Effect of strain along [100] under uniaxial stress on the mean nearest-neighbour distance of MgZn5O6 (Cm)

The target is a mean nearest-neighbour distance of 1.960 Å for MgZn5O6 (Cm), within 0.001 Å. To find the strain along [100] under uniaxial stress that gives it, runs with rigid-ion Morse in LAMMPS were made. At present, runs can be set up at -2.4, -1.2, 0, +1.2 and +2.4 % only.

The first run, at −2.4 %, gives 1.958 Å. Because stretching a crystal usually moves its atoms apart, a value that is too low calls for a move toward −1.2 %. The run there gives 1.960 Å. With this, the search is complete after two runs.